C (diamond): pressure required for a given mean nearest-neighbour distance

The pressure at which the mean nearest-neighbour distance of C (diamond) equals 1.5191 Å, to within 0.0010 Å, is found by calculations in LAMMPS 22 Jul 2025 with MEAM. The set of settings for which results can be obtained is limited to 0, 5, 10, 15 and 20 GPa.

The search begins at 0 GPa, where the value is 1.5400 Å.

The value so far is too high. Since pressure usually brings the atoms closer together, the next run uses 5 GPa. It gives 1.5344 Å.

From the last two runs, a straight line puts the target near 18.7 GPa. Taking the closest setting, 20 GPa, gives 1.5189 Å.

The deviation from the target 1.5191 Å is within the tolerance. The search ends here.

The runs described above are listed below in the order in which they were made.

| pressure (GPa) | mean nearest-neighbour distance (Å) |
|---|---|
| 0 | 1.5400 |
| 5 | 1.5344 |
| 20 | 1.5189 |